Among 14 crystals of three elements, we want one whose effective hole mass is 0.37 mₑ, within 0.05 mₑ. The effective hole mass comes from r2SCAN calculations in GPAW, one crystal at a time. We already know the minimum direct gap of every candidate from earlier calculations:

| candidate | structure | minimum direct gap (eV) |
|---|---|---|
| Lu4Ti3O12 | R-3 | 3.124 |
| YSc5N6 | P4/mmm | 0.318 |
| Si7PbC8 | P3m1 | 0.968 |
| NaTlO2 | R-3m | 1.174 |
| HfSi2C3 | P3m1 | 0.838 |
| LuTaO4 | P-4m2 | 3.161 |
| Ga2InP3 | P3m1 | 1.383 |
| TiSi3O8 | P3m1 | 4.847 |
| Ca3ZnO4 | Pm-3m | 1.793 |
| Ca2AuN | Heusler | 0.780 |
| LuNiSb | half-Heusler | 1.317 |
| Ge5Te4S | Cm | 0.794 |
| Si3Ge5Sn2 | Imm2 | 0.612 |
| LaNbO4 | P-4m2 | 2.463 |

Earlier results for crystals of three elements show a pattern. Those with a larger minimum direct gap mostly have a larger effective hole mass. This guides our choice.

For Si7PbC8, the first candidate, the effective hole mass is 0.64 mₑ. The value is above the target. So the next crystal should have a smaller minimum direct gap. Ca2AuN has 0.780 eV, and it gives 0.26 mₑ. This is too low. So we pick a crystal with a larger minimum direct gap: HfSi2C3, with 0.838 eV. It gives 0.38 mₑ. The search ends here, after three runs. This is the crystal we looked for.